## Finding the biaxial strain in the (100) plane at which ZrHfS4 (C2/m) reaches the wanted band gap

For ZrHfS4 (C2/m), I look for the biaxial strain in the (100) plane at which the band gap comes to 0.769 eV, within 0.005 eV, using PBE+D3(BJ) in GPAW. Keep in mind that the setup allows -1, -0.5, 0, +0.5 and +1 % and nothing else.

The first result, at +0.5 %, is 0.747 eV. That falls short of the target, but one run alone does not show which way to go. At -0.5 % I get 0.694 eV. Drawing a straight line through the last two results, I expect the target near +0.92 %. I run the nearest available setting, +1 %, and get 0.772 eV. With 0.772 eV at +1 %, the target is met after three runs.

The table below lists all the runs I describe above, in the order I ran them.

| strain (%) | band gap (eV) |
|---|---|
| 0.5 | 0.747 |
| -0.5 | 0.694 |
| 1 | 0.772 |